For AlB3N4 (P-4m2), the biaxial strain in the (100) plane giving a volume per atom of 6.937 Å³ (within 0.010 Å³) is determined by MACE-MPA-0 calculations in MACE. Calculations are available only at -2.25, -1.5, -0.75 and 0 %.

A first run at -2.25 % gives 6.768 Å³.

The value so far is too low. Since stretching a crystal usually gives it more volume, the next setting is -1.5 %, which gives 6.849 Å³.

A straight line through the two latest results meets the target near -0.69 %, so -0.75 % is run next. It gives 6.931 Å³.

The result meets the target of 6.937 Å³ within tolerance, so the search stops here, after three runs.